Which of 9 crystals of space group I422 that contain lead attains a density of states near the Fermi level of 0.45 states/eV per atom, within a tolerance of 0.02 states/eV per atom? Candidates are calculated in turn, at the PBE level in GPAW. From earlier work, the volume per atom is available for each of the candidates, and is collected in the following table.

\begin{tabular}{lr}
\hline
candidate & volume per atom (Å³) \\
\hline
HgPtPb4 & 27.05 \\
AuRhPb4 & 24.75 \\
NiHgPb4 & 26.18 \\
AgAuPb4 & 26.88 \\
CoHgPb4 & 26.12 \\
AuPdPb4 & 25.60 \\
NiAuPb4 & 24.66 \\
HgRhPb4 & 26.13 \\
CoAuPb4 & 24.59 \\
\hline
\end{tabular}

The choice is guided by earlier results for crystals of space group I422 that contain lead, in which the density of states near the Fermi level is mostly lower where the volume per atom is larger.

For NiAuPb4, the first crystal calculated, the density of states near the Fermi level is 0.56 states/eV per atom. As the result exceeds the target, the next candidate should have a larger volume per atom. AuPdPb4, with 25.60 Å³, yields 0.46 states/eV per atom. This is the crystal that was looked for, and no further candidates need be examined.